# Hf2Ti5N7 (Immm): finding the right biaxial strain in the (001) plane for a target mean nearest-neighbour distance

At which biaxial strain in the (001) plane does the mean nearest-neighbour distance of Hf2Ti5N7 (Immm) come to 2.087 Å, give or take 0.003 Å? We answer this with GFN1-xTB runs in tblite. The available settings are limited to -3.6, -2.4, -1.2 and 0 %, and the answer must be sought among these.

The first run, at -1.2 %, gives 2.080 Å. With the value too low and knowing that stretching a crystal usually moves its atoms apart, we step over to 0 %. That run gives 2.088 Å. That is within the tolerance, so the search stops here after two runs. By interpolation between runs, 2.087 Å exactly would sit at about -0.15 %.